Finding the strain along [1-100] under uniaxial stress for a set band gap in MoAsF (R3m)

The search varies the strain along [1-100] under uniaxial stress until the band gap of MoAsF (R3m) matches 1.00 eV within 0.01 eV, using WC in Elk. A separate method, PBE+D3(BJ), supplies the relaxed crystal structures used here. Only the settings 0, +0.75, +1.5 and +2.25 % are available for this search.

The first run, at 0 %, gives 1.05 eV. The first result, from a setting at the end of the range, lies above the target. The remaining settings all lie on one side, and the search picks +1.5 % from them. This run returns 1.00 eV. This meets the target of 1.00 eV within the tolerance, so no further run follows.